Pressure needed for LuNbO4 (P-4m2) to reach a target density

Calculations with LDA in VASP 6.6.1 were run to find the pressure that brought the density of LuNbO4 (P-4m2) to 8.76 g/cm³ within 0.01 g/cm³. Only the settings 0, 1.5, 3, 4.5 and 6 GPa were available for runs.

The first run, at 0 GPa, gave 8.70 g/cm³. It was known that pressure raises the density. As the current value was too low, the search moved to 3 GPa, which gave 8.82 g/cm³. A straight line through the last two runs reached the target at about 1.5 GPa. The nearest available setting was 1.5 GPa, which gave 8.76 g/cm³. That value lay within the tolerance, and the search was closed.